For La2TiFeS6 (Fm-3m), the lattice parameter a depends on pressure. The aim is a value of 8.984 Å, within 0.007 Å. The calculations are done with PBEsol in the unnamed code. The settings at which a calculation may be performed are restricted to 0, 1.5, 3, 4.5 and 6 GPa.

At 0 GPa, the first run yields 9.081 Å.

So far the result was too high. It is known that pressure usually shortens the lattice parameters. That pointed to 1.5 GPa as the next setting. The run gave 9.040 Å.

The last two runs give a straight line. That line hits the target at roughly 3.5 GPa. So the next run is at 3 GPa. It yields 9.001 Å.

The last change helped but fell short. Continue in the same direction to 6 GPa. There the value is 8.929 Å.

Now the target is enclosed by the runs at 3 GPa and 6 GPa. The next setting, 4.5 GPa, sits between them. It gives 8.964 Å.

The search ends without a match. 3 GPa and 4.5 GPa are neighbouring settings. Their results bracket 8.984 Å. Both miss the tolerance. 3 GPa comes closest, with 9.001 Å. Linear interpolation puts the target at about 3.7 GPa.